Among 11 silicon-doped crystals, I search for a maximum gap near the Fermi level of 1.8 eV within 0.1 eV, using rVV10 in the unnamed plane-wave code for one candidate after another. Earlier calculations provide the distance to the site's neighbours for each candidate, as follows.

| candidate | crystal structure | defect | mean distance to neighbours (Å) |
|---|---|---|---|
| As2S3 | C2/m | Si-doped, cell of 30 atoms | 2.3725 |
| GeBi2Te4 | R-3m | Si-doped, cell of 28 atoms | 3.0811 |
| GeSe | Pnma | Si-doped, cell of 32 atoms | 2.5137 |
| TiPBr | P3m1 | Si-doped, cell of 27 atoms | 2.5528 |
| Bi2Te3 | R-3m | Si-doped, cell of 35 atoms | 3.0843 |
| Sb2TeSe2 | R3m | Si-doped, cell of 35 atoms | 2.9032 |
| Ga4Te3S | Cm | Si-doped, cell of 32 atoms | 2.5728 |
| PdGeS3 | C2/m | Si-doped, cell of 30 atoms | 2.1694 |
| Ge2Sb2Te5 | P-3m1 | Si-doped, cell of 36 atoms | 3.0497 |
| BN | P-6m2 | Si-doped, cell of 48 atoms | 1.9202 |
| Bi4Se3S3 | Pm | Si-doped, cell of 40 atoms | 2.8657 |

In earlier results for silicon-doped crystals, the maximum gap near the Fermi level mostly falls as the distance to the site's neighbours rises, so a larger distance to the site's neighbours points to a smaller maximum gap near the Fermi level. I picked candidates on that basis.

The first candidate is Si-doped Ge2Sb2Te5, with a maximum gap near the Fermi level of 0.3 eV. The result is too low. I move to a smaller distance to the site's neighbours and try Si-doped BN (1.9202 Å), which gives 1.8 eV. This crystal meets the target of 1.8 eV, which ends the search.